The aim is to find, among 8 crystals that contain beryllium, one with a formation energy of -2.9684 eV/atom (tolerance 0.1000 eV/atom). Candidates are calculated one by one using PBEsol+D3(BJ) in GPAW 26.7.0. The candidates and their mean nearest-neighbour distances, as obtained in earlier calculations, are as follows:

```
candidate,structure,mean nearest-neighbour distance (Å)
RbNaBeF4,P6_3,1.83
BeHgS2,R3m,2.18
CsRbNa2Be2F8,P3,1.84
BeCd3TeSe3,P3m1,2.48
Zn3BeS4,P3m1,2.22
Zn3BeTe4,P3m1,2.52
BeCdSeS,P3m1,2.26
Zn3BeSe4,P3m1,2.34
```

For crystals that contain beryllium, earlier results link a larger mean nearest-neighbour distance to a higher formation energy in most cases, so candidates were chosen with this in mind. A first calculation for BeHgS2 returns -0.5881 eV/atom. To bring the value down, a candidate with a smaller mean nearest-neighbour distance is needed. RbNaBeF4, whose mean nearest-neighbour distance is 1.83 Å, gives -3.0081 eV/atom. This crystal meets the target within the tolerance, and the search finished after two runs.